The question addressed was at what biaxial strain in the (001) plane the volume per atom of Li4ZrTiSi2O10 (P4mm) would be 10.853 Å³, with a tolerance of 0.020 Å³. It was answered by a series of PET-OMat-S calculations in UPET 0.3.1. No settings other than -2.4, -1.2, 0, +1.2 and +2.4 % could be used for the runs.

The initial setting was +1.2 %, for which 10.915 Å³ was obtained. The current value was too high, and because stretching a crystal usually gives it more volume, the search turned to the side this implied. At -1.2 % the result was 10.762 Å³. Drawing a straight line through the two most recent results gave an estimate of about +0.2 %. At 0 %, the nearest setting available, the value was 10.839 Å³. This value satisfied the tolerance set for the target, and the search finished after three runs in total.